At which pressure does the lattice parameter a of Si2GeSnO8 (Pm) reach 4.3470 Å, within 0.0030 Å? This is answered with PBE calculations in Quantum ESPRESSO. Calculations can be carried out only at the following settings: 0, 2.5, 5 and 7.5 GPa.

A first run at 0 GPa yields 4.4091 Å. So far the result is too high, and pressure usually shortens the lattice parameters. This points to 5 GPa as the next setting, which yields 4.3679 Å. Drawing a straight line through the last two results points to about 7.5 GPa. At 7.5 GPa, the nearest setting available, the result is 4.3483 Å. This meets the target of 4.3470 Å within the tolerance, and no further runs are needed after three runs.